At which share of Ni replaced by Fe does the maximum atomic spin moment of MnCoNi6 (P4/mmm) equal 2.72 μB, within 0.03 μB? The question is answered by PBE calculations in Quantum ESPRESSO 7.5. Results may be obtained at 0, 16.7, 50 and 83.3 %, but not at intermediate or other settings.

A first calculation at 83.3 % gives a value of 2.64 μB.

The value from the first run was too low, and that run already used an extreme setting. So the search can only go one way. 16.7 % comes next and gives 2.95 μB.

The straight line through the two most recent points crosses the target at about 66 %. A run at 50 %, the nearest available setting, gives 2.79 μB.

The target value, 2.72 μB, falls between the results for 50 % and 83.3 %, which are neighbouring settings. Neither result lies within the tolerance, and the search therefore found no suitable setting. The setting 50 % comes closest, with 2.79 μB, and a linear estimate places the target near 66 %.